The task is to find a crystal with a shear modulus of 34.73 GPa among 14 crystals of space group P1. A result within 2.00 GPa counts. We run GFN1-xTB in tblite, one candidate at a time. Earlier calculations give the volume per atom of each candidate. They are listed below.

```
candidate       volume per atom (Å³)
TaW2MoS8                      16.728
AlGa5As4P2                    23.111
Si8GeSnC10                    11.523
Si4Ge6SnPb                    25.128
Al2Ga3InP6                    22.526
Sc2Al6Ga3InP12                21.728
AlGa2As2P                     22.777
Si3Ge5SnPb                    25.418
Al6Ga4In2As3P9                22.544
Si10GeSnC8                    13.396
Ga6In2SbAsP6                  23.844
HfSi4GeN8                     11.278
Al3Ga2InAs3P3                 22.653
Al2GaAs2P                     22.044
```

For crystals of space group P1, past results show a trend. When the volume per atom is larger, the shear modulus is mostly lower. We let this guide the search.

1. We begin with HfSi4GeN8. Its calculated shear modulus is 54.14 GPa.
2. Since the value exceeds the target, the next candidate should have a larger volume per atom. This is Si10GeSnC8, at 13.396 Å³, which yields 88.54 GPa.
3. This is a setback. Si10GeSnC8 took us away from the target, against the rule of thumb. The volume per atom alone does not decide the result. We go on. Since the value exceeds the target, the next candidate should have a larger volume per atom. This is Al6Ga4In2As3P9, at 22.544 Å³, which yields 30.60 GPa.
4. Draw a straight line through the last two results. It puts the target at a volume per atom of about 21.892 Å³. Of the candidates left, Al2GaAs2P comes nearest, at 22.044 Å³. It gives 31.02 GPa.
5. To bring the value up, the next candidate has a smaller volume per atom: Sc2Al6Ga3InP12 (21.728 Å³). The result is 27.47 GPa.
6. The value for Sc2Al6Ga3InP12 went the wrong way. A rule of thumb is only a tendency. Clearly the volume per atom is not the whole story. We keep searching. Since the value is too low, a crystal with a smaller volume per atom is chosen next. This is TaW2MoS8, with 16.728 Å³, and it gives 34.30 GPa.

This crystal is the one we were looking for.